## Finding the biaxial strain in the (001) plane at which BaSrHf2O6 (Fm-3m) reaches a target volume per atom

At which biaxial strain in the (001) plane does the volume per atom of BaSrHf2O6 (Fm-3m) come to 13.53 Å³, within 0.07 Å³? This was determined from PBEsol calculations in Quantum ESPRESSO. Only the settings -3, -1.5, 0, +1.5 and +3 % are accessible in the present set of runs.

At +1.5 %, the initial calculation yields 14.47 Å³.

At this stage the result was too high. It is known that stretching a crystal usually gives it more volume, so -1.5 % was chosen next, giving 13.81 Å³.

Linear estimation from the last two results places the target near -2.8 %, so we ran -3 %, which yields 13.50 Å³.

No further settings were tried, as this value falls within the tolerance. The search thus required three runs.